Screening crystals that contain aluminium by effective electron mass

The question is which of 14 crystals that contain aluminium has an effective electron mass of 0.50 mₑ, within 0.02 mₑ. The effective electron mass is calculated with PBE in VASP 6.6.1, one candidate at a time. For each candidate the band gap is already known from earlier calculations, and these values are collected in the following table.

```
candidate     structure  band gap (eV)
YSc4Al4InN10        P-1            1.0
YAlSi2O7           C2/m            4.5
Al4GaSb5            R3m            0.5
ZnAl6SiN8            Pm            3.4
LuAl2BiO6           R32            2.6
LaNb2AlO8            C2            2.5
Al2In2SbAs2P         Pm            0.3
LaScAl2O6         P-3m1            3.5
AlGaIn6Se8         Amm2            0.5
Rb6AlTlO6            Cm            1.4
Al4Sb3P            Amm2            0.3
Al2In3BN6          P31m            0.8
Al2Ga4As3P3       P-4m2            1.2
Al2Ga2Se3S3          P1            1.6
```

For crystals that contain aluminium, earlier calculations indicate that where the band gap is larger, the effective electron mass is mostly larger as well. This trend steers the search.

1. The calculation for Al4GaSb5, the first candidate, yields an effective electron mass of 0.05 mₑ.
2. The value is too low, which points to a larger band gap. The next choice, Rb6AlTlO6 at 1.4 eV, yields 0.50 mₑ.

With this the result falls inside the tolerance, which identifies the crystal that was looked for.